Searching crystals that contain strontium for a chosen formation energy

Here are 10 crystals that contain strontium. We want one whose formation energy comes to −1.1377 eV/atom, within 0.1000 eV/atom. Candidates are calculated one after another with PBE in the unnamed plane-wave code. Earlier calculations already give the volume per atom of each candidate. The table below lists them.

```json
[
  {"candidate": "BaSr3Sn4O12", "structure": "P-42m", "volume per atom (Å³)": 13.94},
  {"candidate": "SrLi2Ta2Te7", "structure": "I4/mmm", "volume per atom (Å³)": 29.10},
  {"candidate": "Sr2SiN2Cl2", "structure": "C2/m", "volume per atom (Å³)": 23.23},
  {"candidate": "SrZrO3", "structure": "I4/mcm", "volume per atom (Å³)": 14.17},
  {"candidate": "Sr6GaBiO2", "structure": "P4/mmm", "volume per atom (Å³)": 27.61},
  {"candidate": "SrCd2Sb2", "structure": "P-3m1", "volume per atom (Å³)": 31.40},
  {"candidate": "Ba2SrSn3O9", "structure": "P4/mmm", "volume per atom (Å³)": 14.32},
  {"candidate": "Sr8Au5Pt3As8", "structure": "Amm2", "volume per atom (Å³)": 25.04},
  {"candidate": "SrHfAl2O6", "structure": "P4/mmm", "volume per atom (Å³)": 10.25},
  {"candidate": "Sr2TiNbO6", "structure": "I4/m", "volume per atom (Å³)": 12.77}
]
```

Among crystals that contain strontium, a larger volume per atom usually goes with a higher formation energy. The search uses this as a guide.

We start with BaSr3Sn4O12. The calculation gives −2.1762 eV/atom.

That is too low, so the next candidate should have a larger volume per atom. The choice is Sr8Au5Pt3As8, whose volume per atom is 25.04 Å³. It gives −0.9723 eV/atom.

Drawing a straight line through the last two results suggests a volume per atom of about 23.52 Å³. Next is Sr2SiN2Cl2, which comes nearest with 23.23 Å³. It returns −1.3819 eV/atom.

The search ends here without a match. Judging by the results so far and the rule that guided the search, the wanted crystal should have a volume per atom between 23.23 Å³ and 25.04 Å³. None of the untried candidates falls in that range. The closest result came from Sr8Au5Pt3As8, with −0.9723 eV/atom.